Looking among crystals of space group P3m1 for one with a given shear modulus

Among 11 crystals of space group P3m1, which one reaches a shear modulus of 20.7 GPa, within 2.0 GPa? Candidates are calculated one by one with SevenNet-0 in SevenNet 0.13.0.

Here is the mean nearest-neighbour distance for each candidate, taken from earlier calculations:

```
candidate      mean nearest-neighbour distance (Å)
LiCoIrSi                                      2.37
AlBPN                                         1.78
AlInB2N4                                      1.69
Al2NiCuPt                                     2.46
Cd2TeSe                                       2.74
Hg6SeS5                                       2.61
Al3P2N                                        2.13
Mg4SiGeO8                                     1.82
GaIn2Sb3                                      2.79
MgZn2Cd3Se2S4                                 2.48
Cd8Te4SeS3                                    2.66
```

For crystals of space group P3m1, earlier results suggest that a larger mean nearest-neighbour distance usually comes with a lower shear modulus, so the choice follows that trend. A first run on Cd8Te4SeS3 yields 9.8 GPa. To bring the value up, LiCoIrSi is next, as its mean nearest-neighbour distance is smaller (2.37 Å). The result is 53.6 GPa. A straight line through the last two results puts the target at a mean nearest-neighbour distance of about 2.59 Å. Of those left, Hg6SeS5 comes nearest (2.61 Å), and it gives 11.7 GPa. Based on a straight line through the previous two results, a mean nearest-neighbour distance of about 2.56 Å should do it. That makes MgZn2Cd3Se2S4 (2.48 Å) the best choice left, and it gives 16.6 GPa. Drawing a straight line through the last two points, the target sits near a mean nearest-neighbour distance of 2.37 Å. The closest remaining candidate is Al2NiCuPt at 2.46 Å, which gives 37.7 GPa. So the search ends without a match. Going by the results so far and the rule that guided the search, the crystal we want should have a mean nearest-neighbour distance between 2.46 Å and 2.48 Å, but none of the untried candidates lies in that window. The closest I got was MgZn2Cd3Se2S4, at 16.6 GPa.